At which biaxial strain in the (001) plane does the volume per atom of ZrTi2N3 (I4/mmm) reach 10.37 Å³, within 0.03 Å³? To answer this I ran calculations with PET-MAD-S 1.6 in UPET. Please keep in mind that the runs are restricted to -2, -1, 0, +1 and +2 %.

At 0 %, the first calculation gave 10.56 Å³.

It is known that stretching a crystal usually gives it more volume. As the value was too high, the next run used −1 %, and the result was 10.39 Å³. As this is within the tolerance, no further runs were needed. The search took two runs in total.